For ZrVN2 (P4/mmm), the task is to tune the strain along [110] under uniaxial stress until the maximum atomic spin moment is 0.780 μB to within 0.006 μB. The calculations were done with PBEsol in VASP 6.6.1. We can only run at 0, +0.75, +1.5 and +2.25 %, which means the closest match among those is the best we can report.

The first setting tried is +2.25 %, which gives 0.880 μB. Since the first run used an extreme setting and its value was too high, the search can only move one way from there. The next run, with +0.75 %, gave 0.782 μB. That sits within the tolerance of the target, so no further runs are needed. Total: two runs.